Tuning the density of Ti5Al2C3 (R-3m) by biaxial strain in the (0001) plane

At which biaxial strain in the (0001) plane does the density of Ti5Al2C3 (R-3m) come to 4.35 g/cm³? The tolerance is 0.01 g/cm³. Runs are done with MACE-MPA-0 in MACE. The available settings are -3, -2, -1 and 0 %. No others can be run.

First setting 0 %. The value comes out as 4.15 g/cm³.

Stretching a crystal usually lowers its density. The value so far is too low. So −1 % is tried next. It gives 4.22 g/cm³.

The last two points on a straight line give about −2.9 % for the target. The run goes to −3 %, the nearest option, and gives 4.35 g/cm³.

This lies within the tolerance. The search ends.